Target: volume per atom of Cs2TeI6 (Fm-3m) equal to 43.708 Å³, tolerance 0.040 Å³. Variable: strain along [111] under uniaxial stress. Method: PBEsol. Program: VASP 6.6.1. Runs are available only at the following settings: -1, 0, +1 and +2 %.

Starting at 0 %, the result is 43.457 Å³. Because stretching a crystal usually gives it more volume, and the value obtained so far is too low, the search moves to +2 %. This run gives 43.970 Å³. A straight line through the two most recent results crosses the target at approximately +1.0 %. Calculated at +1 %: 43.704 Å³. The result agrees with the target of 43.708 Å³ within the tolerance. The search is complete after three runs.